Among 16 crystals of four elements, one is sought whose volume per atom lies within 0.9 Å³ of 12.2 Å³. Each candidate is calculated in turn with PET-OMat-S in UPET. Known mean atomic mass of the candidates:

```
candidate,mean atomic mass (u)
CdPb2Te2Se (I4/mmm),143
LaAl2BiO6 (P4/mmm),50
CsNaCd8Bi6 (Pmmm),144
Sc2AlInN4 (Imma),36
VCrSiC (R3m),36
Ca2Hg2SeC (P-6),95
Mn2InNi4Sb (R-3m),73
Ge2SnTe2Se (P3m1),100
Al4NiCu2Ag (Pmmm),50
MnAlInCu (P4mm),65
HfIrMo2O8 (C2/m),58
Sc2Ni2SnSe (R3m),67
AlGaAsP (P-4m2),51
CaZrSi2Sn2 (Imm2),71
Ga4Co6GeSn3 (C2),76
CoNiSiGe (P2_1/m),55
```

Among crystals of four elements, earlier calculations indicate that a higher mean atomic mass usually goes with a larger volume per atom, and the search is guided accordingly.

The search starts with Sc2Ni2SnSe, which gives 18.2 Å³.

The result exceeds the target. The next candidate therefore has a lower mean atomic mass: Sc2AlInN4 (36 u), which gives 11.2 Å³.

Since the value lies below the target, LaAl2BiO6 is chosen for its higher mean atomic mass of 50 u. Its result is 11.0 Å³.

For LaAl2BiO6 the value moved in the wrong direction. The mean atomic mass is thus not the only factor, and further candidates are calculated. Since the value lies below the target, HfIrMo2O8 is chosen for its higher mean atomic mass of 58 u. Its result is 11.9 Å³.

The result matches the target of 12.2 Å³, so this crystal is the one looked for, found after four runs.